For MgZnO2 (R-3m), the minimum optical phonon frequency depends on the biaxial strain in the (0001) plane. Runs with PBE in VASP find the biaxial strain in the (0001) plane that gives 151.7 cm⁻¹, within 0.7 cm⁻¹. Calculations can be done at -1.5, -0.75, 0, +0.75 and +1.5 % and at no other setting.

The search starts at -1.5 %. The result is 158.3 cm⁻¹. Run 1 was at an end of the available range. The value was too high. The search continues on the one remaining side. Setting 0 % gives 151.6 cm⁻¹. The result is close enough to the target. No further run is needed.